The search concerns HfSeS (P-3m1) and asks which biaxial strain in the (0001) plane brings its density to 7.35 g/cm³, within 0.03 g/cm³. The answer is obtained from PBE+D3(BJ) calculations in VASP. Calculations are available only at -4.5, -3, -1.5 and 0 %.

At 0 %, the starting point, the calculation gives 7.02 g/cm³.

Because stretching a crystal usually lowers its density, a value that is too low points to −3 % as the next setting. This run gives 7.37 g/cm³.

The result meets the target of 7.35 g/cm³ within the tolerance, so the search stops after two runs.